Question: which biaxial strain in its plane gives HfBrN (single layer) a band gap of 1.77 eV, within 0.01 eV? It is answered by runs with PBEsol in VASP. Results can be obtained for 0, +1, +2 and +3 %, and for no other settings.

To begin, 0 % is tried, giving 2.04 eV. At the outermost setting the value was already too high. The remaining settings therefore all lie on one side, and +1 % comes next, giving 1.95 eV. Next comes +3 %, the available setting nearest to +3.0 %, where a straight line through the last two runs reaches the target. It gives 1.77 eV. That result is close enough to the target of 1.77 eV, and the search stops after three runs.